## Tuning the density of MgZnTe2 (P3m1) by share of Zn replaced by Cd

Calculations with PBEsol, carried out in VASP 6.6.1, are used to find the share of Zn replaced by Cd that brings the density of MgZnTe2 (P3m1) to 4.674 g/cm³, within 0.007 g/cm³. The data cover the settings 0, 33.3, 66.7 and 100 % and no others.

The search begins at 100 %, with a result of 4.810 g/cm³. Too high a value at the very first setting, which lies at one end of the range, leaves settings on one side only. Of these, 66.7 % is tried next and gives 4.778 g/cm³. Moving further in the same direction, to 33.3 %, gives 4.734 g/cm³. The direction was right but the step too small. At 0 %, further on, the result is 4.677 g/cm³. 0 % is the answer: it gives 4.677 g/cm³, close enough to 4.674 g/cm³, after four runs.